# Screening crystals that contain aluminium by band gap

Among 16 crystals that contain aluminium, we look for one with a band gap of 5.6 eV ± 0.2 eV. Candidates are calculated one by one with r2SCAN in GPAW. Structure relaxation had been done beforehand with PBEsol.

The following table gives the mean atomic mass, already known, for each candidate.

```
candidate           mean atomic mass (u)
AlGa5P6 (P3m1)                     46.79
Al3NiCuPt (P4mm)                   66.38
Mg2TaAlO6 (Fm-3m)                  35.25
AlGaO3 (R32)                       28.94
Ga3AlN4 (Cm)                       36.52
AlGa2InO6 (R3)                     37.72
Al2CO (R3m)                        20.49
Al3In (Cu3Au type)                 48.94
AlBN2 (Cm)                         16.45
Al3GaO6 (Cm)                       24.67
Al4Ga2SbAs5 (P3m1)                 61.98
ScAlGa2N4 (P-4m2)                  33.43
Ga3AlN4 (Pm)                       36.52
Al2CuAg (P-6m2)                    56.34
AlSb (wurtzite)                    74.37
AlGa5Sb3As3 (R3)                   80.47
```

Earlier calculations on crystals that contain aluminium show mean atomic masses and band gaps mostly moving in opposite directions: a higher mean atomic mass tends to come with a smaller band gap. The search relies on this. We begin with Al4Ga2SbAs5. Its band gap comes out as 0.3 eV. To raise the value, the next choice has a lower mean atomic mass: AlBN2, with 16.45 u, giving 5.6 eV. This crystal is the match, and the search concludes.